Which of the crystals that contain indium has the wanted band gap

Which of 11 crystals that contain indium has a band gap of 1.33 eV, within 0.10 eV? The band gap is calculated with mBJ in VASP 6.6.1, one candidate at a time. All structures were first relaxed with PBEsol. Only then were the listed properties calculated, with a different method.

Each candidate's mean atomic mass is known from the start and appears in the following table.

```
candidate             mean atomic mass (u)
InAlN2 (Pmc2_1)                      42.45
InB2N3 (Cmc2_1)                      29.74
AlInO3 (R32)                         37.96
Y3Al3In2N8 (Cm)                      43.09
LiInS2 (P3m1)                        46.47
InCdSbS4 (I-4)                       68.18
Na2InH4ClO4 (P4/nmm)                 22.02
GaInO3 (R32)                         46.51
AlGa3In2N6 (P3m1)                    45.82
ScAlGaInN4 (P2/m)                    39.06
ScAl4Ga2InO12 (Pm)                   29.96
```

To choose among the candidates, we use what earlier results for crystals that contain indium show: a higher mean atomic mass mostly comes with a smaller band gap. For ScAlGaInN4, the first candidate, the calculated band gap is 2.92 eV. The value is too high. A higher mean atomic mass should help, so GaInO3 (46.51 u) is next. Its result is 3.68 eV. The result for GaInO3 moved away from the target, against the rule of thumb, so the mean atomic mass is not all that counts. The search continues. Since the result lies above the target, we turn to a crystal with a higher mean atomic mass. This is InCdSbS4, at 68.18 u, and it gives 1.35 eV. With this result the search is complete, and this is the crystal that was looked for.